# Tuning the electron affinity of WSeS (single layer) by strain along a shortest lattice vector under uniaxial stress

At what strain along a shortest lattice vector under uniaxial stress is the electron affinity of WSeS (single layer) equal to 3.850 eV, within 0.010 eV? r2SCAN calculations in GPAW give the answer. Runs are possible only at the following settings: 0, +1, +2 and +4 %.

The search starts at +1 %, with a result of 3.883 eV. Too high. One point gives no direction, so the next run is at +2 %, with 3.954 eV.

The direction was wrong, so the next run is at 0 %, on the other side. It gives 3.812 eV. The search ends without a match. The target of 3.850 eV falls between the results for 0 % and +1 %, which are adjacent settings, and both miss the tolerance. +1 % comes closest at 3.883 eV. Linear interpolation puts the target near +0.5 %.